## Which strain along [100] under uniaxial stress gives FeCoB2 (Amm2) the desired mean nearest-neighbour distance

We seek the strain along [100] under uniaxial stress that brings the mean nearest-neighbour distance of FeCoB2 (Amm2) to 1.9642 Å. The tolerance is 0.0005 Å. Calculations use PBE in VASP. Calculations are available only at -2, -1, 0, +1 and +2 %.

The first run, at 0 %, gives 1.9672 Å. The current result is too high. It is known that stretching a crystal usually moves its atoms apart. The search therefore moves to −2 %, which gives 1.9639 Å. It matches the target of 1.9642 Å within the tolerance. No further runs are needed. Interpolated, the setting for exactly 1.9642 Å is about −1.82 %.